### A search over crystals of the CsCl type for a set longitudinal speed of sound

Exercise: which of 11 crystals of the CsCl type has a longitudinal speed of sound of 3.1 km/s, within 0.1 km/s? The longitudinal speed of sound is calculated with r2SCAN in VASP, one candidate at a time. From earlier calculations, each candidate has a known mean nearest-neighbour distance. The table gives them.

```
candidate	mean nearest-neighbour distance (Å)
TiOs	2.6702
TaNb	2.8608
RuGe	2.6102
NbW	2.7971
ZrRu	2.8237
CsBr	3.7458
TiRu	2.6584
YAg	3.1393
CsCl	3.5875
CsI	3.9956
ScAg	2.9620
```

What do earlier results tell us? For crystals of the CsCl type, the longitudinal speed of sound is mostly lower when the mean nearest-neighbour distance is larger. We pick candidates with this in mind. The search begins with TiRu, which gives 6.7 km/s. Too high. We move to a larger mean nearest-neighbour distance and choose CsBr (3.7458 Å). This gives 2.5 km/s. Draw a straight line through the last two points. It meets the target near a mean nearest-neighbour distance of 3.5905 Å. The closest remaining candidate is CsCl (3.5875 Å). The result is 2.9 km/s. The result lies below the target. So we turn to YAg, which has a smaller mean nearest-neighbour distance of 3.1393 Å. Its value is 4.0 km/s. Summary of the search. Lower bound on the mean nearest-neighbour distance: 3.1393 Å. Upper bound: 3.5875 Å. Both bounds follow from the results so far and the search rule. Untried candidates in this range: none. Closest result: CsCl, with 2.9 km/s.